Exercise: at which biaxial strain in the (001) plane does the mean nearest-neighbour distance of Ta3W2C5 (Immm) reach 2.1928 Å, within 0.0008 Å? We answer this with MACE-MPA-0 calculations in MACE 0.3.16. Consider only -1, -0.5, 0, +0.5 and +1 %, since runs at any other setting are not possible here.

Start with +1 %. The result is 2.2102 Å.

With the value too high, the next setting is chosen on the side indicated by the fact that stretching a crystal usually moves its atoms apart. This is +0.5 %, and the result is 2.2082 Å.

The change was in the right direction but insufficient. Continuing to 0 % gives 2.2065 Å.

We proceed further, to -0.5 %, because the previous step fell short. It gives 2.2024 Å.

The value moved toward the target but did not reach it, so we continue to -1 %. The result is 2.1933 Å.

The value 2.1933 Å at -1 % satisfies the condition. The search ends after five runs.